This search looks for the strain along [010] under uniaxial stress at which the density of Sr2HfTiO6 (Pmm2) equals 6.321 g/cm³, with a tolerance of 0.005 g/cm³. The calculations are done with SevenNet-l3i5+D3(BJ) in SevenNet. No setting other than -1, 0, +1 and +2 % is available for a run.

The first run, at 0 %, gives 6.289 g/cm³. It is established that stretching a crystal usually lowers its density. With the value so far too low, the search continues at -1 %. The result is 6.318 g/cm³. The search ends here, after two runs. The result is within the tolerance.